The runs below search 10 crystals of space group C2/m for one whose maximum zone-centre phonon frequency without LO shift is 334.3 cm⁻¹, allowing 7.0 cm⁻¹ either way. Each run covers one candidate and uses PBE+D3(BJ) in GPAW 26.7.0. Earlier calculations give the mean nearest-neighbour distance for every candidate, as shown in the following table.

| candidate | mean nearest-neighbour distance (Å) |
|---|---|
| CdPTe3 | 2.526 |
| AlAgCl4 | 2.393 |
| AsPSe3 | 2.469 |
| As2Te3 | 2.745 |
| CaCdI4 | 3.034 |
| InS | 2.549 |
| As2S3 | 2.390 |
| SnSeS | 2.632 |
| In2SeS | 2.605 |
| As2Se3 | 2.537 |

Within crystals of space group C2/m, previous results show an opposite trend between the two properties: as the mean nearest-neighbour distance increases, the maximum zone-centre phonon frequency without LO shift mostly decreases. The next candidate is chosen with this in mind.

The search begins with As2Se3, which gives 241.7 cm⁻¹. Too low, so the next choice is As2S3, whose mean nearest-neighbour distance is smaller (2.390 Å). The result is 339.2 cm⁻¹. This crystal fits the search, and no further candidates are needed.